Question: which of 13 crystals of two elements has a maximum zone-centre phonon frequency without LO shift of 249.1 cm⁻¹, within 10.0 cm⁻¹? Method: PET-OMat-S in UPET, one candidate per run.

For each candidate, the mean nearest-neighbour distance is known from earlier calculations. The values follow.

\begin{tabular}{lrr}
\hline
candidate & structure & mean nearest-neighbour distance (Å) \\
\hline
SiC3 & P6\_3mc & 1.65 \\
RhTe2 & Pnnm & 2.68 \\
Nb7Fe6 & R-3m & 2.58 \\
SnPb & zinc blende & 2.97 \\
Ga2Au & P4/mmm & 2.59 \\
MnSi2 & P4/mmm & 2.35 \\
Nb3V & Pmma & 2.73 \\
ZnS & P6\_3mc & 2.36 \\
AlAu2 & I4/mmm & 2.75 \\
Si9Sn & Cm & 2.38 \\
CeMg & CsCl type & 3.31 \\
InN & wurtzite & 2.18 \\
LiHf2 & I4/mmm & 3.02 \\
\hline
\end{tabular}

For crystals of two elements, the maximum zone-centre phonon frequency without LO shift mostly falls as the mean nearest-neighbour distance rises. Earlier results show this. The choice of the next candidate follows it.

The first candidate is AlAu2. Its maximum zone-centre phonon frequency without LO shift comes out at 182.2 cm⁻¹.

This is too low. A crystal with a smaller mean nearest-neighbour distance is next: RhTe2, with 2.68 Å. It gives 180.1 cm⁻¹.

The run for RhTe2 went the wrong way. The mean nearest-neighbour distance evidently does not settle the outcome by itself. To raise the result, a crystal with a smaller mean nearest-neighbour distance is selected: Nb7Fe6 (2.58 Å). Its calculation yields 294.7 cm⁻¹.

The last two points, joined by a straight line, reach the target near a mean nearest-neighbour distance of 2.62 Å. Ga2Au is the nearest candidate left (2.59 Å). It gives 248.2 cm⁻¹.

That is close enough to 249.1 cm⁻¹. This crystal is the one looked for.